Our aim is to tune the isotropic strain until the pressure of PbTe (rock salt) equals −1.3 GPa within 0.2 GPa, with every step computed using LDA in the unnamed plane-wave code. In answering it, we can draw only on calculations at -3, -2.5, -2, -1, +0.5, +1, +1.5 and +2 %, the settings at which runs are possible.

The search opens with a run at +1.5 %, and the result is −2.0 GPa. The result up to this point is too low. It is known that compressing the lattice raises the pressure, so the setting has to be shifted accordingly, and with +0.5 % the calculation gives −0.7 GPa.

A straight line through the last two runs reaches the target at about +0.96 %. The nearest available setting is +1 %, and there the result is −1.4 GPa. This meets the target of −1.3 GPa within the tolerance, and so the search is finished.